The question here is which pressure sets the density of KI (rock salt) to 3.55 g/cm³, within 0.04 g/cm³, and we answer it with PET-OMat-S calculations in UPET 0.3.1. Only the settings 0, 1.5, 3 and 4.5 GPa are open to calculation.

We start at 0 GPa and obtain 2.97 g/cm³. So far the result is too low, and pressure raises the density. The search therefore continues with 3 GPa and obtains 3.57 g/cm³. At 3 GPa we reach 3.57 g/cm³, close enough to 3.55 g/cm³, so the search stops after two runs.